**In2NiSn (P3m1): pressure needed for a given mean nearest-neighbour distance**

Goal: find the pressure at which the mean nearest-neighbour distance of In2NiSn (P3m1) reaches 2.772 Å, within 0.004 Å. Calculated with MACE-MPA-0 in MACE. Settings are limited to 0, 2, 4 and 8 GPa. Other values cannot be run.

First run at 0 GPa: 2.798 Å. The result is too high. From physics, pressure usually brings the atoms closer together. So the search goes to 4 GPa. It gives 2.754 Å. By a straight line through the last two points, the target lies at about 2.4 GPa. The run at 2 GPa, the closest setting available, gives 2.773 Å. That is within the tolerance. We stop here.